**The shear modulus across crystals that contain strontium and the search for a match**

Among 14 crystals that contain strontium, we look for one with a shear modulus of 49 GPa, within 2 GPa, calculating the shear modulus with PET-MAD-S 1.6 in UPET 0.3.1 for one candidate at a time.

We start from the mean nearest-neighbour distance values of the candidates, which earlier calculations have already provided.

| candidate | structure | mean nearest-neighbour distance (Å) |
|---|---|---|
| SrZrAs2 | R-3m | 2.86 |
| SrCd4Ir | Pmma | 2.81 |
| Ba3Sr2Al9 | R3m | 3.01 |
| Sr2AsH | P4/mmm | 2.71 |
| SrW2O6 | C2/m | 1.97 |
| SrSnSe2 | Fd-3m | 3.07 |
| Sr3GeSe4 | Pm-3m | 3.08 |
| Sr3In | Fm-3m | 3.71 |
| Sr4RuMoO8 | Cmmm | 2.11 |
| RbSr2AsI2 | P-6m2 | 3.35 |
| Sr3CaS4 | Pm-3m | 2.99 |
| Sr3CdF8 | Pm-3m | 2.42 |
| SrLa | WC type | 3.88 |
| Sr2LiPt | R3m | 2.89 |

Earlier results for crystals that contain strontium show that those with a larger mean nearest-neighbour distance mostly have a lower shear modulus, and we use this to guide the choice among them. The first candidate is SrSnSe2, with a shear modulus of 29 GPa. This is too low, so we turn to a crystal with a smaller mean nearest-neighbour distance: Sr3CdF8, whose mean nearest-neighbour distance is 2.42 Å. It gives 32 GPa. Since the value is too low, the next candidate should have a smaller mean nearest-neighbour distance. We chose SrW2O6, with 1.97 Å, and found 49 GPa. This meets the target of 49 GPa within the tolerance, so the search ends with this crystal.